For Ba2GeSnO6 (P4/mmm), the aim was to find the biaxial strain in the (001) plane at which the volume per atom came to 13.489 Å³, to within 0.030 Å³. This was done by calculations with PBEsol, using GPAW. Calculations could be performed at -1.2, 0, +1.2 and +2.4 %, and at these settings alone.

The first run, at 0 %, gave 13.057 Å³. So far the result had been too low. It is known that stretching a crystal usually gives it more volume. The search therefore moved to +1.2 %, and this gave 13.273 Å³.

A straight line through the last two runs reached the target at about +2.4 %. The nearest available setting was +2.4 %, which gave 13.494 Å³. It fell within the tolerance, so the search stopped at this point.